There are 11 films that contain aluminium to choose from, and the aim is an ionisation energy of 4.650 eV, within 0.040 eV. Each candidate's ionisation energy is computed separately at the PBEsol level in SIESTA. All structures had been relaxed beforehand at the r2SCAN level. Previous calculations provide the band gap for all of the candidates. These values are given below.

| candidate | crystal structure | film | band gap (eV) |
|---|---|---|---|
| Al2CO(11-20) | P-6m2 | 8.6 Å | 2.322 |
| AlGa3InP5(11-20) | R3m | 3.9 Å | 1.982 |
| Sc2AlN3(001) | I4/mmm | 6.5 Å | 0.650 |
| ScAl2GaO6(10-10) | P-3m1 | 5.4 Å | 2.292 |
| AlGaIn4N6(010) | Cm | 5.1 Å | 0.255 |
| Al2SbP(11-20) | P3m1 | 10.2 Å | 0.992 |
| InAlN2(11-20) | R3m | 9.9 Å | 0.939 |
| Al5As3P2(100) | I-4m2 | 5.9 Å | 0.290 |
| AlN(110) | zinc blende | 12.4 Å | 2.787 |
| Ga3AlAs4(11-20) | P3m1 | 10.0 Å | 1.371 |
| AlGa2As2P(010) | Cm | 4.0 Å | 1.858 |

The choice is guided by earlier results for films that contain aluminium, in which the ionisation energy is mostly higher where the band gap is larger.

1. The calculation for Al5As3P2(100), the first candidate, yields 5.284 eV.
2. Being too high, the result points towards a smaller band gap. The choice falls on AlGaIn4N6(010) (0.255 eV), which gives 4.663 eV.

AlGaIn4N6(010) meets the target with 4.663 eV, after two runs.